This exercise finds the biaxial strain in the (0001) plane giving Si2GeSn (P31m) a mean nearest-neighbour distance of 2.4080 Å, within 0.0020 Å. All runs are PBEsol calculations in the unnamed code. The choice of settings is limited to -3, -2, -1 and 0 %.

Starting at 0 % gives 2.4287 Å. It is known that stretching a crystal usually moves its atoms apart. The value so far is too high, so the next run uses −2 %, with a result of 2.4071 Å.

The value is close enough to the target, so the search ends after two runs. An interpolation between the runs places exactly 2.4080 Å at about −1.92 %.